The search covers 9 crystals that contain zirconium and seeks a band gap of 4.0 eV, within 0.1 eV. The band gap of each candidate is calculated separately with LDA in the unnamed plane-wave code.

For each candidate, the formation energy is known from earlier calculations and is given below.

| candidate | structure | formation energy (eV/atom) |
|---|---|---|
| Zr3SiO8 | P4/mmm | −3.236 |
| ZrSiGe2Se8 | C2/m | −0.315 |
| SrZrAl2O6 | I-42m | −3.435 |
| SrCaZrTiO6 | P-42_1m | −3.567 |
| ZrTiC2 | P4/mmm | −0.832 |
| SrCaZr4Sn2O12 | I4/mmm | −3.097 |
| Zr3HfO8 | P-4m2 | −3.814 |
| ZrTlCuN2 | P-4m2 | −0.432 |
| ZrSiGe2O8 | C2/m | −2.642 |

Within crystals that contain zirconium, earlier results link a higher formation energy to a smaller value of band gap in most cases. The candidates are chosen accordingly.

The search starts with ZrSiGe2O8, whose band gap comes out as 2.4 eV.

This result is too low, so the next candidate has a lower formation energy: Zr3HfO8, with −3.814 eV/atom. It gives 4.0 eV.

This is the crystal that was looked for, and the search ends.